Among 9 crystals that contain iridium, one with a mean nearest-neighbour distance of 2.18 Å is sought. The tolerance is 0.02 Å. Calculations run one by one with VASP and PBEsol.

The table gives the known mean atomic mass for every candidate.

| candidate | structure | mean atomic mass (u) |
|---|---|---|
| GaIr2As | P-6m2 | 132 |
| V2NiIrSi2 | R3m | 68 |
| TaIr6SiGe | P-6 | 159 |
| Al2CoIr | P2_1 | 76 |
| Ni4Ir5 | I4/mmm | 133 |
| Ba2SrIrO6 | Fm-3m | 65 |
| Ba2LaIrO6 | R-3 | 70 |
| CuIrMo2 | Pmm2 | 112 |
| Al3CoIr4 | P3m1 | 114 |

This search draws on earlier results for crystals that contain iridium. In those, the mean nearest-neighbour distance was mostly larger when the mean atomic mass was higher. The next candidate is chosen accordingly.

The calculation for CuIrMo2 comes first. Its mean nearest-neighbour distance is 2.68 Å. The value is too high. The search moves to a lower mean atomic mass. For Ba2SrIrO6, with 65 u, the result is 2.18 Å. This crystal meets the target of 2.18 Å. The search ends here.